The density of SiGeO4 (C2) is calculated at several values of strain along [001] under uniaxial stress with PBE in Quantum ESPRESSO, until it reaches 2.865 g/cm³ to within 0.008 g/cm³. Calculations are available only at -4.5, -3, -1.5 and 0 %.

The initial calculation, at -1.5 %, returns 2.886 g/cm³. At this stage the result is too high. It is known that stretching a crystal usually lowers its density, so the search moved to 0 %, which gave 2.848 g/cm³. No setting meets the tolerance. The target of 2.865 g/cm³ lies between the results for the neighbouring settings -1.5 % and 0 %, but neither is close enough. The nearer is 0 %, with 2.848 g/cm³, and a straight line between the two results reaches the target at about -0.7 %.